Using SIESTA with WC, we search for the biaxial strain in the (111) plane that brings the density of PbS (rock salt) to 7.78 g/cm³ within 0.01 g/cm³. No setting other than -2, -1, 0, +1 and +2 % can be sampled.

At 0 %, the initial calculation yields 7.64 g/cm³. -2 % is chosen next because the value is too low and stretching a crystal usually lowers its density. This run gives 7.78 g/cm³. This lies within the tolerance, and the search ends after two runs.